Calculations with LDA in CP2K 2026.2 are used to find the biaxial strain in the (0001) plane at which the mean nearest-neighbour distance of MgPb2Se3 (P-3m1) comes to 2.9051 Å, within 0.0030 Å. The available runs cover -2.4, -1.2, 0, +1.2 and +2.4 % and nothing in between.

Starting from -2.4 %, the calculation gives 2.8535 Å. It is known that stretching a crystal usually moves its atoms apart. With the current value too low, the search moves to 0 % and obtains 2.8787 Å. Treating the change between the last two runs as linear, we expect the target near +2.5 %. The run at +2.4 %, the nearest available, gives 2.9048 Å. This result falls inside the tolerance, and the search stops here.